# Progress on finding a wanted minimum direct gap among crystals of two elements

We search 14 crystals of two elements for one with a minimum direct gap of 3.50 eV, within 0.40 eV, and calculate the minimum direct gap with G0W0@PBE in VASP for one candidate at a time. We relax the crystal structures with LDA before these calculations. We already know the mean atomic mass of all candidates, as the following table shows.

| candidate | mean atomic mass (u) |
|---|---|
| LiF (rock salt) | 13 |
| SiGe (P3m1) | 50 |
| SnO2 (I4_1/amd) | 50 |
| AgI (rock salt) | 117 |
| PbTe (zinc blende) | 167 |
| SiO2 (P4_2/mnm) | 20 |
| MgO (rock salt) | 20 |
| KF (rock salt) | 29 |
| NaF (rock salt) | 21 |
| WO3 (P4/nmm) | 58 |
| GeO2 (P3_221) | 35 |
| Cu2O (Pn-3m) | 48 |
| BaTe (rock salt) | 132 |
| RbF (rock salt) | 52 |

The search relies on earlier results for crystals of two elements, in which a higher mean atomic mass mostly comes with a smaller minimum direct gap. First we calculate MgO and obtain 7.64 eV. To bring the value down, we take RbF, a crystal with a higher mean atomic mass of 52 u. The result is 9.50 eV. For RbF, the value moves the wrong way despite its mean atomic mass. So mean atomic mass is not the only factor, and the search continues. To bring the value down, we take AgI, a crystal with a higher mean atomic mass of 117 u. The result is 3.75 eV. This crystal meets the criterion, and the search closes.